### Target effective hole mass among crystals of space group R3m

Among 11 crystals of space group R3m, one with an effective hole mass of 0.767 mₑ, within 0.020 mₑ, was sought. Each candidate was calculated in turn with PBE+D4 in CP2K. The table below lists the band gap of each candidate, taken from earlier calculations.

```
candidate    band gap (eV)
GaBP2                  0.4
Cd5Se2S3               0.6
MgZn3CdS5              1.6
InSbSe3                0.4
Ga4TeSeS2              0.3
MgZn3CdTe5             0.9
Al2SeS                 1.1
Mg4Zn3CdTe8            1.2
AlGaO3                 2.6
MgZnSe2                1.5
Al2O3                  4.2
```

Previous results for crystals of space group R3m indicated that the effective hole mass mostly rose with the band gap, those with a larger band gap having a larger effective hole mass. The search followed this. The calculation for Al2SeS, taken first, gave 0.478 mₑ. The result was too low. Next came AlGaO3, with a larger band gap of 2.6 eV, which gave 0.775 mₑ. This crystal met the target within the tolerance, so the search ended here.